# Selecting from crystals of the Cu3Au type by elastic constant C44

Among 14 crystals of the Cu3Au type, the search looks for an elastic constant C44 of 46 GPa, within 7 GPa. Each candidate is calculated in turn with PET-OMAD-S in UPET. Known volume per atom of the candidates, from earlier calculations, is listed below.

| candidate | volume per atom (Å³) |
|---|---|
| Pt3Ge | 15.0 |
| TaCo3 | 11.5 |
| Ti3Au | 16.2 |
| LaPb3 | 29.5 |
| ScPt3 | 15.4 |
| ZrIr3 | 15.2 |
| TaRh3 | 14.2 |
| TaIr3 | 14.6 |
| TaRu3 | 14.3 |
| LiAl3 | 16.0 |
| AgMo3 | 15.4 |
| Li3Au | 15.3 |
| Ag3Hg | 17.5 |
| NbRh3 | 14.2 |

Earlier results show a pattern for crystals of the Cu3Au type. Those with a larger volume per atom mostly have a lower elastic constant C44, which guides the next pick. The first candidate is Pt3Ge. Its elastic constant C44 comes out at 71 GPa. The result exceeds the target, so the search moves to a larger volume per atom: Ti3Au (16.2 Å³) yields 35 GPa. A linear estimate gives a volume per atom of about 15.8 Å³. The closest remaining candidate is LiAl3, at 16.0 Å³, with 43 GPa. The match to 46 GPa identifies this crystal as the one sought. Three runs were made in all.